Which thickness of a film with (110) faces brings HgSe (zinc blende) to the desired minimum direct gap

The question was at which thickness of a film with (110) faces the minimum direct gap of HgSe (zinc blende) comes to 0.494 eV, within 0.050 eV. I answered it by calculations with r2SCAN in VASP 6.6.1. Runs are possible only at the following settings: 4.3, 8.7, 13 and 17.4 Å.

I began at 8.7 Å, which gave 0.830 eV. Since the value was too high and the direction was not yet known, I made a second run at 4.3 Å, obtaining 1.373 eV. This step went in the wrong direction, so I tried 17.4 Å on the other side. The result was 0.315 eV. With the target between the values at 8.7 Å and 17.4 Å, I chose 13 Å in between. It gave 0.517 eV. As this is within the tolerance, no further runs were needed. The search took four runs in total.